This section searches 9 crystals that contain scandium for a crystal with an effective hole mass of 0.980 mₑ, allowing a deviation of 0.070 mₑ. Calculations with PBE in GPAW are carried out for one candidate after another. Before these calculations, the structures had been relaxed with PBEsol. The table below lists the minimum direct gap of each candidate, taken from earlier calculations.

\begin{tabular}{lr}
\hline
candidate & minimum direct gap (eV) \\
\hline
ScAlP2 (P-4m2) & 1.3 \\
ScInN2 (R3m) & 1.4 \\
ScGaCu2Se4 (I-4) & 1.1 \\
ScAlO3 (R3) & 4.6 \\
YScAlN3 (Imm2) & 1.1 \\
Sc5AlN6 (P-6m2) & 1.5 \\
ScTaO4 (Cmmm) & 2.6 \\
ScGaN2 (R3m) & 2.4 \\
Sc3AlO6 (Cm) & 3.8 \\
\hline
\end{tabular}

The choice is guided by earlier results for crystals that contain scandium, in which a larger minimum direct gap was mostly accompanied by a larger effective hole mass.

The first calculation is made for Sc3AlO6 and yields 2.357 mₑ.

The result lies above the target, so the search turns to ScAlP2, whose minimum direct gap of 1.3 eV is smaller. Its calculated value is 0.950 mₑ.

That result is within the tolerance, so this is the crystal that was sought.